## Control of the maximum zone-centre phonon frequency without LO shift of BaTiO3 (cubic perovskite) through the biaxial strain in the (001) plane

This section determines the biaxial strain in the (001) plane at which BaTiO3 (cubic perovskite) has a maximum zone-centre phonon frequency without LO shift of 514.1 cm⁻¹, to within 4.0 cm⁻¹, using MACE-MPA-0 calculations in MACE. Only a fixed set of settings could be run, namely -4.5, -3, -1.5 and 0 %.

A first run at −1.5 % resulted in 460.5 cm⁻¹. As the result was below the target and its direction of change was not yet known, I tried −3 % next and obtained 483.7 cm⁻¹. The last two runs, joined by a straight line, point to about −5.0 %. I therefore calculated at −4.5 % and obtained 516.1 cm⁻¹. Since this value lies within the tolerance, no further runs were needed, and the search took three runs in total.